Matching a specified density among crystals of space group R3m that contain carbon

Among 11 crystals of space group R3m that contain carbon, a crystal with a density of 4.9 g/cm³ (tolerance 0.2 g/cm³) is sought. Each candidate is calculated separately with PET-OMAD-S in UPET. Each candidate is listed with its mean atomic mass, which does not need to be calculated.

```
candidate   mean atomic mass (u)
B2CS                       16.42
TaAlSiC                    62.01
NbSnC2                     58.91
In2CS                      68.43
Ga2CS                      45.88
ZrSi6Ge3C4                 37.55
GePb2C                    124.76
VGaGeC                     51.33
ZrHfC                      93.91
Al2CS                      24.51
ZrSi3Ge2C2                 43.10
```

For crystals of space group R3m that contain carbon, earlier results indicate that mean atomic mass and density mostly rise together: a higher mean atomic mass goes with a higher density. This relation is used to select candidates.

For In2CS, the first crystal calculated, the density comes out as 5.5 g/cm³. The value is too high. NbSnC2, with its lower mean atomic mass of 58.91 u, is calculated next and yields 6.5 g/cm³. The result for NbSnC2 moved away from the target, contrary to the rule of thumb. Mean atomic mass therefore does not determine the outcome alone. The search continues. To lower the result, ZrSi6Ge3C4 is chosen, whose mean atomic mass is lower (37.55 u). Its value is 4.4 g/cm³. A straight line through the last two results puts the target at a mean atomic mass of about 42.64 u. Of the remaining candidates, ZrSi3Ge2C2 (43.10 u) comes nearest. It gives 4.8 g/cm³. This is the crystal that was looked for. No further candidates are examined.